Below, 8 crystals that contain calcium are examined one at a time until one has a band gap within 0.200 eV of 0.834 eV. Each band gap is calculated with DD-RSH-CAM in VASP. The structures used here are not relaxed with the same method. They were relaxed earlier with r2SCAN. For all candidates the mean atomic mass is already known. It is listed here.

<table>
<tr><th>candidate</th><th>structure</th><th>mean atomic mass (u)</th></tr>
<tr><td>SrCa2As2</td><td>P-3m1</td><td>63.5</td></tr>
<tr><td>Ca2SiO4</td><td>I4/mmm</td><td>24.6</td></tr>
<tr><td>CaO</td><td>rock salt</td><td>28.0</td></tr>
<tr><td>SrCa2P2</td><td>P-3m1</td><td>45.9</td></tr>
<tr><td>Ba2SrCaLi4Bi4</td><td>C2/m</td><td>105.5</td></tr>
<tr><td>Ca2SeS</td><td>R-3m</td><td>47.8</td></tr>
<tr><td>SrCaO2</td><td>R-3m</td><td>39.9</td></tr>
<tr><td>Ca2CdO3</td><td>P-3m1</td><td>40.1</td></tr>
</table>

We rely on a trend seen in earlier results for crystals that contain calcium. Those with a higher mean atomic mass mostly have a smaller band gap.

For the first candidate, CaO, the band gap comes out as 6.981 eV. Since the result exceeds the target, the next choice is SrCa2As2, whose mean atomic mass of 63.5 u is higher. It yields 2.373 eV. The value is too high, which points to a higher mean atomic mass. The next choice, Ba2SrCaLi4Bi4 at 105.5 u, yields 0.760 eV. This crystal is the one the search was for. It took three runs to find it.